# Which of the crystals that contain indium has the band gap I want?

Here the task is to find, among 9 crystals that contain indium, a crystal whose band gap is 1.334 eV, with a tolerance of 0.020 eV. Each candidate is calculated separately with HSE06+D3(BJ)-ATM, running the unnamed code. For the structures I relied on a prior relaxation with PBE+D3(BJ), a separate method from the one behind these numbers. For every candidate the mean atomic mass is known in advance, as the following table shows.

```
candidate,structure,mean atomic mass (u)
In2SeS,P-3m1,85
GaIn3SeS3,Pm,74
ZnIn2S4,P6_3mc,60
GaIn3Se4,Pm,91
GaIn3S4,Pm,68
GaIn3Se2S2,Pm,80
GaIn3Se3S,Pm,85
InSe,R3m,97
InSe,P6_3/mmc,97
```

I rely on a pattern seen earlier for crystals that contain indium: those with a higher mean atomic mass mostly show a smaller band gap. To begin, I calculate GaIn3Se3S and obtain a band gap of 1.255 eV. That is too low, so I turn to a crystal with a lower mean atomic mass: GaIn3Se2S2, at 80 u. It gives 1.325 eV. This is close enough to the target of 1.334 eV, so I stop here with this crystal after two runs.